**Locating a target effective electron mass for LiCoSeO (R3m) by scanning the pressure**

At which pressure does LiCoSeO (R3m) attain an effective electron mass of 1.873 mₑ, within 0.002 mₑ? PBEsol calculations in Quantum ESPRESSO address this. Within this study, simulations are restricted to 0, 1.5, 3, 4.5 and 6 GPa.

Starting from 0 GPa, the result is 1.955 mₑ.

An initial calculation at the limit of the range gave a value above the target. Only settings in one direction are therefore left, and 1.5 GPa follows with 1.911 mₑ.

A straight line through the last two runs reaches the target near 2.8 GPa. The nearest available setting, 3 GPa, gives 1.892 mₑ.

Following a straight line through the latest pair of runs points to roughly 4.5 GPa. The calculation at 4.5 GPa returns 1.878 mₑ.

Moving further in the same direction, we run at 6 GPa and obtain 1.873 mₑ.

With 1.873 mₑ at 6 GPa, the target of 1.873 mₑ is reached in five runs.